I wanted to find the biaxial strain in the (010) plane at which GeSnSe2 (Pmn2_1) had a minimum direct gap of 1.01 eV, to within 0.01 eV, and ran r2SCAN+rVV10 calculations in VASP to find it. All structures had been relaxed with rev-vdW-DF2 first, and the calculations here were done on those. The set of settings open to calculation was 0, +1.2, +2.4 and +3.6 %, and nothing else.

I started at 0 %, which gave 0.94 eV.

The result from the first run, made at an end setting, was too low. Because no setting existed past that end, the search could only continue in one direction, and +1.2 % gave 1.01 eV. The result was within the tolerance, which ended the search after two runs.